The question was which of 12 crystals of space group P-3m1 had a bulk modulus of 37.1 GPa, within 2.0 GPa. It was answered by r2SCAN+rVV10 calculations in VASP 6.6.1, one candidate after another. Before the search, the volume per atom of each candidate was already known from earlier calculations:

```
candidate	volume per atom (Å³)
MoSeS	19.352
MnH2O2	8.633
MgH2O2	7.733
HfSnSe4	25.858
Hf2Se3S	24.527
Pb3Te2Se	32.447
NiH2O2	7.436
CdH2O2	9.714
HfSnS4	22.642
CaH2O2	10.481
HC	6.313
SiH	16.034
```

Earlier results for crystals of space group P-3m1 showed that those with a larger volume per atom mostly had a lower bulk modulus. This guided the choice of candidates. The first calculation, for MnH2O2, gave a bulk modulus of 63.3 GPa. Being too high, this pointed to a crystal with a larger volume per atom. The choice was HfSnS4, with 22.642 Å³, and it gave 38.2 GPa. This crystal satisfied the target within the tolerance, and no further candidates were checked.